Identifying which of the crystals of space group I4/mmm that contain nitrogen meets a set elastic constant C11

Calculations with PET-OMAD-S in UPET were run on one candidate at a time to find which of 11 crystals of space group I4/mmm that contain nitrogen had an elastic constant C11 of 367.6 GPa, within 20.0 GPa. For each candidate, formation energy was available from earlier calculations and is shown here.

| candidate | formation energy (eV/atom) |
|---|---|
| Al3InN4 | -0.822 |
| HfTi2N3 | -1.936 |
| KCu2BN2 | 0.001 |
| Ca2ZnN2 | -0.816 |
| Nb4CN2 | -1.017 |
| Hf2TiN3 | -1.933 |
| Ba2CaN2 | -0.373 |
| Y2Sc2GaN5 | -1.541 |
| Sc3InN4 | -1.489 |
| Hf3CN2 | -1.686 |
| Y3InN4 | -1.351 |

Candidates were picked using a trend seen in earlier results for crystals of space group I4/mmm that contain nitrogen, where those with a higher formation energy mostly showed a lower elastic constant C11. The search began with Hf2TiN3, whose elastic constant C11 came out as 480.2 GPa. Being too high, the value called for a crystal with a higher formation energy. Sc3InN4, at -1.489 eV/atom, was chosen and gave 357.0 GPa. The tolerance was met with this crystal, and the search ended.